### Selecting among crystals that contain gallium by mean nearest-neighbour distance

We look for a crystal with a mean nearest-neighbour distance of 2.46 Å, within 0.03 Å, among 12 crystals that contain gallium. Candidates are calculated one at a time with PBEsol, using the unnamed code.

The known mean atomic mass of all candidates is listed below.

```
candidate    structure  mean atomic mass (u)
GaIn2AsP2         Imm2                  72.7
AlGa4SbAsP3         Cm                  59.5
Y2GaInN4           R3m                  52.3
Al5GaAs3P3          Cm                  43.5
Ga3In4As7          R3m                  85.2
ScAlGa2O6        P-6m2                  30.7
Sc3Al3Ga2Ir      P-62m                  60.8
Y2Al5GaN8       P4/mmm                  30.9
Al6GaInAs8        Imm2                  59.1
Ba2AlGa3O8          P3                  45.6
Ba2GaFe3O8          P3                  45.7
GaIn4Sb3As2         Cm                 104.4
```

The selection is guided by a trend seen in earlier results for crystals that contain gallium: a higher mean atomic mass mostly comes with a larger mean nearest-neighbour distance. First, Ga3In4As7 is calculated, giving 2.52 Å. This is too high, so the next candidate has a lower mean atomic mass: GaIn2AsP2, whose mean atomic mass is 72.7 u. It gives 2.44 Å. That value is close enough to 2.46 Å, so this crystal is the one sought, found after two runs.